Calculations with LDA in Quantum ESPRESSO 7.5 are used to identify which of 11 crystals of three elements has a band gap of 4.249 eV, to within 0.200 eV. They are done one candidate at a time. Before the present calculations, all structures were relaxed with HSE06. The candidates and their known mean atomic mass are as follows.

```
candidate  structure  mean atomic mass (u)
CaHfN2        P4/nmm                 61.65
HfGeO4      I4_1/amd                 52.52
MgPbP2         I-42d                 73.36
SiGeO4          P2_1                 27.45
YTaO4           C2/c                 55.64
Mg2AsP7           P1                 34.04
HfSi5N8          I-4                 30.78
BaSrO2         P-3m1                 64.24
V2Zn2O7         C2/m                 31.33
SrCaF4        P4/mmm                 33.95
MgSiO3           R-3                 20.08
```

Since earlier results for crystals of three elements show that a higher mean atomic mass mostly comes with a smaller band gap, the candidates are chosen with this in mind.

1. The first candidate is BaSrO2, and its band gap comes out as 2.571 eV.
2. The value is below the target, which points to a lower mean atomic mass. Accordingly, HfGeO4 (mean atomic mass 52.52 u) is calculated and gives 4.323 eV.

This crystal is therefore the one that was sought, and the search ends here.